Target: a Debye temperature of 218.66 K, within 20.00 K, among 14 crystals that contain phosphorus. Method: MACE-MPA-0 in MACE 0.3.16, one candidate per run. For every candidate, the mean atomic mass is known in advance:

| candidate | mean atomic mass (u) |
|---|---|
| Al4SbAs2P (I-4) | 51 |
| NbNi4P2 (P4_2/mnm) | 56 |
| Ni6AsP2 (P-6) | 54 |
| In4SbP3 (P-43m) | 84 |
| SiAsPO7 (P2_1) | 25 |
| HgSiPN (P3m1) | 68 |
| Hg3P2 (Pn-3m) | 133 |
| GaIn2P3 (Cm) | 65 |
| Al2Ga4P3N3 (Cm) | 39 |
| Zn3AsP (Cmme) | 60 |
| Al2B4PN5 (C222) | 17 |
| Al3Ga3As2P4 (Cm) | 47 |
| Ga3P2N (Cmc2_1) | 48 |
| B5Sb2AsP2 (R3m) | 43 |

Earlier results for crystals that contain phosphorus show that those with a higher mean atomic mass mostly have a lower Debye temperature. This guides the choice of the next candidate. Candidate 1 is Ni6AsP2, giving 345.02 K. The value is too high, so the search turns to a higher mean atomic mass: HgSiPN, at 68 u, gives 265.98 K. A linear estimate from the last two results places the target near a mean atomic mass of 76 u. The closest remaining candidate is In4SbP3, with 84 u, which yields 238.11 K. The result matches the target of 218.66 K within the tolerance, and this crystal is the one sought. The search ends after three runs.